# TaVSe5 (I4mm): matching a target change in volume per atom by varying the pressure

The task was to set the pressure so that TaVSe5 (I4mm) had a change in volume per atom of −5.0 %, within 0.2 %. Calculations with PET-MAD-S 1.6 in UPET 0.3.1 answered it. We could run the calculations at 0.5, 1, 1.5 and 2 GPa and at no other settings.

The search began at 1.5 GPa, which gave −3.8 %. That was too high. One run did not show which way to go, so we tried 2 GPa. It gave −5.0 %. This was within the tolerance. The search stopped.